The question is at which pressure the lattice parameter a of V (bcc) comes to 2.9481 Å to within 0.0020 Å. It is answered by calculations with PBEsol in Quantum ESPRESSO 7.5. The available settings are limited to 0, 2.5, 5, 7.5 and 10 GPa, and each run uses one of these.

The first run is made at 0 GPa and gives 2.9594 Å.

At this stage the result is too high, and pressure usually shortens the lattice parameters. Setting 2.5 GPa is therefore run next. It gives 2.9471 Å. With this result inside the tolerance, the search is concluded.